### Pressure required for a chosen density of states near the Fermi level in Pd2Si (Pnnm)

We looked for the pressure that brings the density of states near the Fermi level of Pd2Si (Pnnm) to 0.423 states/eV per atom (tolerance 0.002 states/eV per atom), calculating with PBEsol in Quantum ESPRESSO 7.5. The settings open to us are limited to 0, 5, 10 and 15 GPa.

At 0 GPa the result is 0.429 states/eV per atom.

Starting from an extreme setting gave a value above the target. That leaves only the settings on one side, and 10 GPa comes next, at 0.418 states/eV per atom.

The last two points, joined by a straight line, meet the target at about 5.5 GPa. We used 5 GPa, the nearest setting, which gives 0.423 states/eV per atom.

This is close enough to 0.423 states/eV per atom, and the search ends after three runs.